**Finding the biaxial strain in the (110) plane at which InP (zinc blende) reaches a target minimum direct gap**

We want to know at which biaxial strain in the (110) plane the minimum direct gap of InP (zinc blende) comes to 0.89 eV, allowing 0.02 eV either way. HSE06 calculations in PySCF 2.15.1 will tell us. All calculations start from structures relaxed beforehand with PBE. Keep in mind that runs exist for -1.2, 0, +1.2 and +2.4 % only.

The first run, at 0 %, gives 1.09 eV. We are above the target. To find out which direction helps, we run at +2.4 % as well, which gives 0.71 eV. From a straight line through the last two points, the target should lie near +1.3 %. The closest setting we can use is +1.2 %, and there the result is 0.90 eV. We are within the tolerance now, so the search stops here after three runs.